There are 12 crystals of space group Cmm2 to choose from. We want one with a minimum optical phonon frequency of 127 cm⁻¹, give or take 3 cm⁻¹. Each candidate is calculated in turn with EAM in LAMMPS. Earlier calculations give the mean nearest-neighbour distance of each candidate. The table lists them.

```
candidate,mean nearest-neighbour distance (Å)
Ta2W3Mo,2.75
Co7Cu,2.50
TaAgW2,2.75
TiTaW2,2.75
TaWMo2,2.74
TaW2Mo,2.74
Pd5Pt3,2.73
FeCo7,2.50
TaW2Mo3,2.73
Ni3Pd5,2.62
Ta5W3,2.78
W3Mo5,2.73
```

The choice follows a trend seen in earlier results for crystals of space group Cmm2. In these crystals, the minimum optical phonon frequency mostly falls as the mean nearest-neighbour distance rises. A larger mean nearest-neighbour distance usually means a lower minimum optical phonon frequency.

The first candidate is Pd5Pt3. Its minimum optical phonon frequency comes out at 81 cm⁻¹.

That is too low. So the next crystal should have a smaller mean nearest-neighbour distance. We pick Ni3Pd5, with 2.62 Å. It gives 78 cm⁻¹.

Against expectation, Ni3Pd5 moved the value away from the target. The mean nearest-neighbour distance is only part of the story. We keep looking. To bring the value up, we need a smaller mean nearest-neighbour distance. Co7Cu has 2.50 Å and gives 128 cm⁻¹.

That is close enough to 127 cm⁻¹. The search among the crystals ends here.